Target: a Debye temperature of 383.3 K, within 4.0 K. Candidates: 10 crystals of space group P4/mmm that contain iridium. Each is calculated in turn with PET-OMat-S in UPET. Input data: the volume per atom of each candidate, from earlier calculations.

| candidate | volume per atom (Å³) |
|---|---|
| Ti2CuIr | 14.723 |
| Al4GaIr5 | 13.816 |
| Co2IrRu | 12.391 |
| Ga3Co2Ir | 12.775 |
| Fe2Ni2Ir5Si | 13.053 |
| Ni2IrRuSi8 | 14.361 |
| Al6CoPtIr4 | 13.566 |
| TaVIr2 | 14.982 |
| MnGa2Ir | 14.093 |
| GaIrRe6 | 14.929 |

Guide for the search: earlier results for crystals of space group P4/mmm that contain iridium. In these, the Debye temperature is mostly lower where the volume per atom is larger. The first calculation is for Ti2CuIr. The result is 321.4 K. The value lies below the target. So the next candidate should have a smaller volume per atom. Al6CoPtIr4 is chosen, at 13.566 Å³. Its result is 383.7 K. The tolerance is met. This crystal is the result of the search.